Calculations with the unnamed code at the rVV10 level are used to find the share of S replaced by Sb at which PtS2 (CdI2 type) has a lattice parameter c of 5.045 Å ± 0.007 Å. Calculations are available only at 0, 2.78, 5.56 and 8.33 %.

The first run, at 5.56 %, gives 4.962 Å. Too low. To find the direction, the next run is made at 8.33 %, giving 4.908 Å.

Fitting a straight line to the last two results puts the target near 1.3 %. The run at 0 %, the closest available setting, gives 5.041 Å. This value meets the target within the tolerance, and the search is finished after three runs.